### Screening crystals of space group P-6m2 for basal-plane product of resistivity and mean free path

Among 14 crystals of space group P-6m2, one with a basal-plane product of resistivity and mean free path of 6.05 ×10⁻¹⁶ Ω m², to within 0.20 ×10⁻¹⁶ Ω m², is sought. Each candidate is calculated in turn with PBE in VASP. The following values of Fermi velocity come from earlier calculations on the candidates.

| candidate | mean Fermi velocity (×10⁵ m/s) |
|---|---|
| Ni2CuMo | 3.410 |
| Co2CuRu | 3.160 |
| AgSn3 | 9.576 |
| ZrWSi2 | 3.954 |
| CoNi2Pd | 2.656 |
| ZrWGe2 | 3.637 |
| Al3Ag | 10.677 |
| NiCuPt2 | 2.670 |
| ZrRuN2 | 2.658 |
| Co2CuAg | 3.214 |
| Ni2CuRu | 3.106 |
| InCu2Sb | 9.726 |
| ZrWC2 | 4.879 |
| NiCuIr2 | 2.255 |

Earlier data on crystals of space group P-6m2 show that the basal-plane product of resistivity and mean free path is mostly larger where the Fermi velocity is higher. This holds for crystals of space group P-6m2 and directs the search. For ZrRuN2, the first candidate, the basal-plane product of resistivity and mean free path comes out as 8.46 ×10⁻¹⁶ Ω m². With the value too high, the next candidate is NiCuIr2, with a lower Fermi velocity (2.255 ×10⁵ m/s). It yields 6.13 ×10⁻¹⁶ Ω m². This crystal meets the target of 6.05 ×10⁻¹⁶ Ω m², so the search stops here.